The task is to determine the pressure that brings the mean nearest-neighbour distance of Sc2GaN3 (Immm) to 2.1472 Å within 0.0030 Å. All runs use PBEsol in CP2K. Calculations can be carried out for 0, 5, 10 and 20 GPa only, and at no other setting.

The first run, at 20 GPa, gives 2.1211 Å. Value so far: too low. Known behaviour: pressure usually brings the atoms closer together. Next setting: 10 GPa, result 2.1459 Å. This is within tolerance of the target, and the search ends.